Search among 11 crystals that contain chromium for a formation energy of −1.6037 eV/atom within 0.0700 eV/atom, calculating one candidate at a time with r2SCAN in the unnamed code. From earlier calculations, the candidates have the following mean nearest-neighbour distances.

```
candidate,structure,mean nearest-neighbour distance (Å)
Ti3CrAlN5,Cm,2.0397
TaCr2,P6_3/mmc,2.5487
CrMo3N4,P-6m2,2.1048
Cr6GeSn,P-6m2,2.4586
CrP,NiAs type,2.3144
HfTa2CrW2,C2/m,2.7115
Ti2CrN3,Immm,2.0760
Zr2Cr2ReW,C2/m,2.7294
NbCrW2P2,P4mm,2.5206
Ta4Cr3RuN4,I4mm,2.1010
ZrCrN2,P4/mmm,2.2077
```

In earlier results for crystals that contain chromium, the formation energy is mostly higher when the mean nearest-neighbour distance is larger. This is used to pick candidates.

Run 1 is CrMo3N4, with formation energy at −0.4616 eV/atom.

The result is too high, so Ti3CrAlN5 follows, its mean nearest-neighbour distance smaller at 2.0397 Å. Result −1.5593 eV/atom.

Done: Ti3CrAlN5 gives −1.5593 eV/atom, in two runs.